## Screening crystals that contain tungsten by formation energy

The question was which of 11 crystals that contain tungsten has a formation energy of −0.59 eV/atom, within 0.07 eV/atom. I calculated the formation energy one candidate at a time with PBEsol in Quantum ESPRESSO. For each candidate, the volume per atom is known from previous calculations:

```
candidate,structure,volume per atom (Å³)
NbWSi4,Cmme,13.87
TaW5Mo2,I4/mmm,15.80
ZrHfW2N4O4,P1,10.82
Ti2WSi6,C222,13.56
TaW2,CdI2 type,16.18
W2MoN3,Imm2,10.02
Ti2TaW5,I4/mmm,15.78
CuW,P4/nmm,13.78
W3Mo5N8,Cm,9.87
W3Mo5,C2/m,15.44
TiNbVWO8,Pmmm,10.71
```

Earlier results for crystals that contain tungsten show that those with a larger volume per atom mostly have a higher formation energy as well, so I used that to guide the choice.

First up was NbWSi4, with a result of −0.51 eV/atom. Since the result was too high, I moved to a crystal with a smaller volume per atom, Ti2WSi6 (13.56 Å³), and got −0.61 eV/atom. So the answer is Ti2WSi6, at −0.61 eV/atom. It took two runs.